We are given 10 point defects in crystals that contain tungsten and wish to find one whose substitution energy lies within 0.060 eV of 3.753 eV. The substitution energy is computed for a single candidate at a time, with SevenNet-0 in SevenNet 0.13.0.

From earlier calculations, the change in volume per atom of each candidate is already known, as listed below.

| candidate | crystal structure | defect | change in volume (%) |
|---|---|---|---|
| WGe2 | Immm | Hf-doped, +0.8% biaxial strain in the (100) plane, cell of 27 atoms | 1.549 |
| WMoC | I-4m2 | P-doped, cell of 30 atoms | 1.575 |
| HfTiW2Si4 | Pm | Ge-doped, cell of 32 atoms | 0.560 |
| TaWN2 | Pmm2 | Sb-doped, cell of 32 atoms | 2.355 |
| TiNbAl12W2 | I4/mmm | Hg-doped, cell of 32 atoms | 1.457 |
| W3MoSi8 | Cmmm | Ta-doped, cell of 36 atoms | 0.635 |
| Ta2NbAl12W | Pmmm | Cd-doped, cell of 32 atoms | 1.141 |
| NbWC | P3m1 | Mo-doped, cell of 27 atoms | −0.016 |
| Al10WMo | P312 | Ga-doped, cell of 36 atoms | 0.005 |
| Ti9WGe6 | Amm2 | Sb-doped, cell of 32 atoms | 1.206 |

Previous results for point defects in crystals that contain tungsten suggest that a larger change in volume per atom generally accompanies a higher substitution energy. The choice of candidate is guided by this. For the first candidate, Ta-doped W3MoSi8, we obtain a substitution energy of −0.002 eV. Too low, so a larger change in volume per atom is wanted. We take P-doped WMoC (1.575 %), which yields 1.363 eV. The result is below the target. The next candidate should have a larger change in volume per atom, and Sb-doped TaWN2, at 2.355 %, gives 3.724 eV. This is the crystal we were looking for, so the search ends here.